At which strain along [0001] under uniaxial stress does the mean nearest-neighbour distance of ZnHgSeS (R3m) reach 2.450 Å, within 0.001 Å? This was determined by Stillinger-Weber calculations in LAMMPS. Results can be obtained at -3.6, -2.4, -1.2 and 0 %, but not at intermediate or further settings.

The search begins at 0 %, where the result is 2.464 Å. The result up to this point is too high. Given that stretching a crystal usually moves its atoms apart, the setting -1.2 % is taken next, and it gives 2.460 Å. From a linear estimate based on the last two runs, about -4.2 % is expected to give the target. The calculation is therefore run at -3.6 % and returns 2.450 Å. This value meets the target within the tolerance, and the search is therefore complete.